I searched for the strain along [1-100] under uniaxial stress that gives ZnSiN2 (P3m1) a transverse strain of -0.42 %, accepting a deviation of 0.04 %. All runs used PET-OMAD-S with UPET. No settings other than -1.6, -0.8, +0.8 and +1.6 % can be used for the runs.

At -0.8 %, the calculation gives 0.21 %. Because a crystal that is stretched in one direction usually shrinks across it, and the current value is too high, the appropriate next step is +0.8 %. The run there gives -0.19 %. Linearly, the target would be reached at about +1.72 %. The nearest setting available is +1.6 %, and it yields -0.39 %. With the result inside the tolerance, the search stops at this point.